To determine the biaxial strain in the (010) plane that gives Bi4PIO4 (C2/m) a band gap of 0.15 eV (within 0.01 eV), I performed calculations with PBE+D3 in CP2K. The geometries come from an earlier relaxation with PBEsol. Calculations are available only at the following settings: -1, 0, +1 and +2 %.

The run at 0 %, with which I began, gives 0.22 eV. The value is above the target, and a single run does not show which way to go. A second calculation at +2 % gives 0.36 eV.

Drawing a straight line through the two most recent points, I expect the target at about -1.0 %. The nearest setting I can use is -1 %, giving 0.15 eV. This lies within the tolerance of the target, so I end the search here, after three runs.